## Adjustment of biaxial strain in the (0001) plane for a prescribed mean nearest-neighbour distance of VCr3Si4 (R3)

The biaxial strain in the (0001) plane at which the mean nearest-neighbour distance of VCr3Si4 (R3) comes to 2.308 Å, within 0.001 Å, is sought. Calculations were performed with PBEsol in Quantum ESPRESSO 7.5. No settings other than 0, +0.8, +1.6 and +2.4 % were considered in the calculations.

The search is started at +0.8 %, where 2.315 Å is obtained.

The next run used 0 %, which gave 2.308 Å. This setting was chosen on the side indicated by physics, since stretching a crystal usually moves its atoms apart and the preceding value was too high. This value lies within the tolerance, so the search was concluded after two runs.